We look for a formation energy of -1.933 eV/atom, within 0.100 eV/atom, among 10 crystals of space group C2/m. The formation energy is calculated with PBEsol in CP2K, one candidate at a time.

From earlier calculations, each candidate has a known volume per atom. The table collects them.

| candidate | volume per atom (Å³) |
|---|---|
| Ge6Te3Se2S | 24.0 |
| Sc2Si2O7 | 11.5 |
| Hf6C5 | 13.2 |
| Cd2P2O7 | 12.6 |
| Sn6Te3Se2S | 29.4 |
| Lu4TiSe4O4 | 17.8 |
| Bi3Sb4I3 | 35.8 |
| Sc2InN3 | 11.7 |
| Pb6Te3Se2S | 31.2 |
| Tl2BiSbTe4 | 33.9 |

Earlier results for crystals of space group C2/m link the two properties: a larger volume per atom mostly comes with a higher formation energy. This holds for crystals of space group C2/m, and we use it to guide the choice.

We begin with Hf6C5 and get -1.064 eV/atom.

We are above the target. So we look for a smaller volume per atom. Sc2Si2O7, at 11.5 Å³, gives -3.224 eV/atom.

From the last two results, a straight line points to a volume per atom of roughly 12.5 Å³. We take Cd2P2O7, with 12.6 Å³, as the closest. It gives -1.923 eV/atom.

This is the crystal we were looking for.